# Matching a target minimum direct gap within a set of crystals that contain phosphorus

To find a crystal with a minimum direct gap of 1.82 eV (tolerance 0.04 eV) among 10 crystals that contain phosphorus, we calculated candidates individually with G0W0@PBE in VASP 6.6.1. Each structure had been relaxed with PBEsol before the present calculations. For every candidate, the mean atomic mass is available beforehand, as listed below.

| candidate | structure | mean atomic mass (u) |
|---|---|---|
| AlIn3P4 | P-43m | 61.92 |
| B3PN2 | I-4m2 | 15.24 |
| Al4Sb3P | P-43m | 63.02 |
| Ga2B2PN3 | P3m1 | 29.26 |
| Al2BP3 | P3m1 | 26.28 |
| AlBP2 | R3m | 24.93 |
| Ga4As3P | Pm | 66.83 |
| GaP | wurtzite | 50.35 |
| Ga4As3P | Amm2 | 66.83 |
| Ga3SbAsP | Imm2 | 72.80 |

In earlier results for crystals that contain phosphorus, those with a higher mean atomic mass were mostly found to have a smaller minimum direct gap, and the candidates were selected accordingly.

We began with Al2BP3, whose minimum direct gap comes out as 2.10 eV. Next, Ga2B2PN3 was chosen for its higher mean atomic mass of 29.26 u, since the previous value was too high. It yields 2.00 eV. With the value above the target, we turned to GaP, whose mean atomic mass is higher at 50.35 u, giving 2.16 eV. For GaP, the value departs from the target despite the rule of thumb, showing that the mean atomic mass is not all that matters. We proceeded with the search. Being too high, the value calls for a higher mean atomic mass. For Ga4As3P (Pm), with 66.83 u, the result is 1.46 eV. Following the linear estimate of about 58.35 u for the mean atomic mass, the next candidate was AlIn3P4 (61.92 u), which yields 1.85 eV. With this result within the tolerance, the crystal meets the target of 1.82 eV, and no further candidates were examined.